This entry documents a search among 12 crystals of the WC type for a volume per atom of 13.93 Å³ (tolerance 0.50 Å³), evaluating candidates individually with PBE in VASP 6.6.1.

Listed below is the mean atomic mass of each candidate, which is known beforehand.

```
candidate  mean atomic mass (u)
HfI                       152.7
GaH                        35.4
RuSi                       64.6
ZnHg                      133.0
BP                         20.9
SiGe                       50.4
PbO                       111.6
LiMo                       51.4
FeGe                       64.2
CoSi                       43.5
KNb                        66.0
AlCo                       43.0
```

For crystals of the WC type, earlier results indicate that mean atomic mass and volume per atom mostly rise together. Candidates with a higher mean atomic mass are therefore expected to have a larger volume per atom. The first calculation, for PbO, yields 18.16 Å³. The value is above the target. Next comes a crystal with a lower mean atomic mass: KNb, at 66.0 u. Its result is 25.65 Å³. The result for KNb moved away from the target, contrary to the rule of thumb. The mean atomic mass therefore does not determine the outcome alone. As the result exceeds the target, the next candidate should have a lower mean atomic mass. BP, with 20.9 u, yields 10.42 Å³. On a straight line through the last two points, the target corresponds to a mean atomic mass of approximately 31.3 u. The nearest remaining crystal, GaH (35.4 u), gives 11.65 Å³. A linear estimate from the last two results places the target near a mean atomic mass of 62.3 u. The closest remaining candidate is FeGe, at 64.2 u, which yields 13.62 Å³. The search therefore ends with this crystal, having required five runs in total.